The minimum direct gap across crystals of space group P3m1: locating a target value

Sequential WC calculations in Quantum ESPRESSO are used to identify, among 12 crystals of space group P3m1, a crystal with a minimum direct gap of 1.69 eV within 0.05 eV. For each candidate, the formation energy is available from earlier calculations and is given in the table below.

| candidate | formation energy (eV/atom) |
|---|---|
| ScAlInN3 | -0.9981 |
| HgPbSe2 | -0.2087 |
| LaAlP2 | -0.6084 |
| AlInAsP | -0.3372 |
| SiGe | 0.0207 |
| GaBP2 | -0.1497 |
| Al2SbAs | -0.2533 |
| ZnSiN2 | -0.5856 |
| LuAlP2 | -0.6948 |
| Si3Ge | 0.0159 |
| MgZnSeS | -0.9739 |
| ScAlP2 | -0.7092 |

Earlier results for crystals of space group P3m1 show that a higher formation energy mostly accompanies a smaller minimum direct gap. This trend guides the choice of candidates.

The search starts with HgPbSe2: 0.52 eV. The value falls short of the target. ScAlInN3, whose formation energy is lower at -0.9981 eV/atom, is calculated next. It gives 2.19 eV. Assuming a straight line through the last two results, the target lies at a formation energy of about -0.7618 eV/atom. ScAlP2 (-0.7092 eV/atom) is closest and yields 1.73 eV. This is the crystal that was sought, and the search ends.